This section searches 10 crystals that contain selenium for a bulk modulus of 45.32 GPa, with a tolerance of 0.80 GPa. The calculations use Stillinger-Weber in LAMMPS and proceed candidate by candidate.

For each candidate, the volume per atom is already known from previous calculations. The table below shows these values.

```
candidate      structure  volume per atom (Å³)
Zn4Cd2Te2SeS3         Cm                 24.65
Hg3SeS2               Cm                 26.08
Zn5Te2SeS2           R3m                 23.93
Zn2Cd2TeSe2S          P3                 25.76
Hg5Te3Se2          I-4m2                 31.40
Zn5CdTe3Se3         P3m1                 26.27
CdHgSeS            I-4m2                 26.41
Cd4HgSe5            Imm2                 27.77
CdHg2Se2S           Imm2                 26.97
ZnCd3Se4              Pc                 26.38
```

Among crystals that contain selenium, a larger volume per atom has in earlier results mostly gone together with a lower bulk modulus. The search draws on this tendency.

We begin with Zn4Cd2Te2SeS3, which gives 72.25 GPa.

The next candidate, Cd4HgSe5, has a larger volume per atom of 27.77 Å³, since the last result was too high. It gives 53.15 GPa.

The result exceeds the target. We therefore turn to Hg5Te3Se2, whose volume per atom of 31.40 Å³ is larger. Its value is 45.66 GPa.

With this result the target is met within the tolerance. This crystal is the answer, and the search took three runs.